The task is to tune the pressure for CuCrO2 (C2/m) until its band gap is 1.20 eV, give or take 0.01 eV. Each run is an RPBE calculation in SIESTA. Geometry: relaxed with PBEsol before the calculations shown here. The setting is limited to a fixed set. It can take 0, 5, 10 and 20 GPa, and nothing in between.

We start at 10 GPa. The result is 1.32 eV. Too high. With one point the direction is unclear. A second run at 20 GPa gives 1.20 eV. The result lies within the tolerance, so the search is over.